Tuning the volume per atom of LaGa2Ag3O6 (C2/m) by strain along [100] under uniaxial stress

Task: find the strain along [100] under uniaxial stress at which LaGa2Ag3O6 (C2/m) has a volume per atom of 13.893 Å³ (tolerance 0.010 Å³). Method: HSE06, in the unnamed code. Only the settings -2, -1, 0, +1 and +2 % are available for calculation.

At 0 %, the first run gives 14.034 Å³.
It is known that stretching a crystal usually gives it more volume. With the value too high, the search moves to −2 %, which gives 13.900 Å³.
The result lies within the tolerance around the target 13.893 Å³. The search stops after two runs.